We asked at which share of Mo replaced by Pb the lattice parameter a of WMo (CsCl type) reaches 3.1668 Å, to within 0.0030 Å, and answered this with HSE06 calculations in the unnamed plane-wave code. The setting can take only the values 0, 6.25, 12.5 and 25 %, and no other values were available for the calculations.

The search begins at 12.5 %, with a result of 3.1748 Å. Because the value is too high and one run gives no direction, we made a second run at 0 %. This yields 3.1471 Å.

A straight line through the last two runs reaches the target at about 8.9 %. The nearest available setting is 6.25 %, which gives 3.1616 Å. The target of 3.1668 Å lies between the results for the neighbouring settings 6.25 % and 12.5 %, but neither result is within the tolerance. The closest is 6.25 %, with 3.1616 Å. A straight line between the two results reaches the target at about 8.7 %.

Each run mentioned in the text appears in the table below, arranged in the order of calculation.

| share replaced (%) | a (Å) |
|---|---|
| 12.5 | 3.1748 |
| 0 | 3.1471 |
| 6.25 | 3.1616 |